A crystal with the wanted effective electron mass among crystals that contain yttrium

Using r2SCAN+rVV10 in VASP, we calculate the effective electron mass of 14 crystals that contain yttrium one by one until one reaches 0.292 mₑ within 0.020 mₑ. Before these calculations, all structures had been relaxed with PBE.

The table lists the minimum direct gap of each candidate as obtained in earlier calculations.

```
candidate	structure	minimum direct gap (eV)
LaY2ScO6	R3	4.91
YAlGa2N4	Pm	2.36
YAlO3	C2/m	4.56
LaYAl2O6	I-42m	4.16
YMg2PO6	Cc	4.24
Y3Sc2N5	R-3m	1.06
LuYAl2O6	P4/mmm	3.69
YAl4N5	I4/m	3.33
YIn2N3	P-3m1	1.22
YCuO2	P6_3/mmc	3.00
Y2GaN3	P3m1	1.19
YIn4N5	I4/m	1.04
LaYAl2O6	P4/mmm	3.75
YScAl2O6	P4/mmm	2.44
```

Earlier results show that for crystals that contain yttrium the minimum direct gap and the effective electron mass mostly rise together: a larger minimum direct gap, a larger effective electron mass. The choice follows this rule.

1. Run 1, YIn2N3: 0.139 mₑ.
2. Since the value is too low, we pick YScAl2O6, whose minimum direct gap is larger at 2.44 eV. The result is 0.724 mₑ.
3. Since the value is too high, we pick YAlGa2N4, whose minimum direct gap is smaller at 2.36 eV. The result is 0.219 mₑ.

With all three runs done, the search has not reached its target of 0.292 mₑ. The minimum direct gap sought should fall between 2.36 eV and 2.44 eV, as the results and the search rule indicate, but the untried candidates all lie outside that range. The closest value, 0.219 mₑ, belongs to YAlGa2N4.